One candidate at a time, r2SCAN calculations in VASP 6.6.1 are used to find which of 10 crystals of space group P-4m2 reaches a degree of spin polarisation near the Fermi level of 90.20 %, to within 2.00 %. The calculations used structures previously relaxed with PBEsol.

Candidates and their mean atomic masses, known in advance:

| candidate | mean atomic mass (u) |
|---|---|
| CsVCuN2 | 55 |
| Fe2Co3Ni3 | 58 |
| Fe3Co3PtW | 90 |
| RbVCuN2 | 46 |
| Fe3Pd3Pt2 | 110 |
| KVCuN2 | 36 |
| NaVCuN2 | 33 |
| Fe2Ni3Pt3 | 109 |
| MnFe3CoPd3 | 75 |
| ZnCuO2 | 40 |

Earlier results for crystals of space group P-4m2 show that those with a higher mean atomic mass mostly have a lower degree of spin polarisation near the Fermi level. This trend, which holds for crystals of space group P-4m2, was used to guide the choice. The search begins with Fe2Ni3Pt3, which gives 53.07 %. This is too low, so a crystal with a lower mean atomic mass is taken next: CsVCuN2, with 55 u. It gives 78.14 %. Too low. Next is KVCuN2, whose mean atomic mass is lower (36 u). Result: 96.37 %. Linear estimate: mean atomic mass about 42 u. The closest remaining candidate is ZnCuO2, at 40 u. Result: 91.07 %. This matches the target within the tolerance, and the search ends with this crystal.